The task is to find, among 12 crystals that contain beryllium, one with a density of 2.61 g/cm³ to within 0.10 g/cm³. Candidates are calculated one by one with PBE in VASP. The candidates and their known mean atomic masses are listed here.

\begin{tabular}{lr}
\hline
candidate & mean atomic mass (u) \\
\hline
Be3TeSe2 (R-3m) & 52.1 \\
MgBe2Te2O (P-3m1) & 52.3 \\
BeCdS4 (P4/m) & 41.6 \\
ZnBe3Se4 (P6mm) & 51.0 \\
BeS2 (I-42d) & 24.4 \\
LiBe (P1) & 8.0 \\
DyBe2F2 (P-6m2) & 43.7 \\
Sr2Be2Te3 (P-6m2) & 82.3 \\
Hf2BeCl (P-6m2) & 100.4 \\
LaBe2 (P-6m2) & 52.3 \\
BeTe (Pmma) & 68.3 \\
Be3AuSn (Pm-3m) & 68.5 \\
\hline
\end{tabular}

For crystals that contain beryllium, earlier calculations indicate that the density is mostly higher where the mean atomic mass is higher. The selection of candidates follows this trend.

1. MgBe2Te2O is taken first. Its density is 4.95 g/cm³.
2. The value lies above the target, so BeS2, whose mean atomic mass of 24.4 u is lower, is calculated next, giving 2.57 g/cm³.

That result is within the tolerance, and this crystal is therefore the one sought.